For RhTe2 (CdI2 type), we look for the biaxial strain in the (0001) plane that brings the minimum optical phonon frequency to 114.0 cm⁻¹, within 0.7 cm⁻¹. Each run uses PBEsol in the unnamed plane-wave code. Here the calculations cover -2.4, -1.2, 0, +1.2 and +2.4 % and no other settings.

Running first at 0 %, we get 117.6 cm⁻¹. We need a lower value but can't tell the direction from one run, so we check -2.4 %. It gives 123.5 cm⁻¹. A straight line through our last two results says about +1.5 %. We pick +1.2 %, the setting nearest to it, and get 114.0 cm⁻¹. We now hit 114.0 cm⁻¹ within the tolerance, which finishes the search after three runs.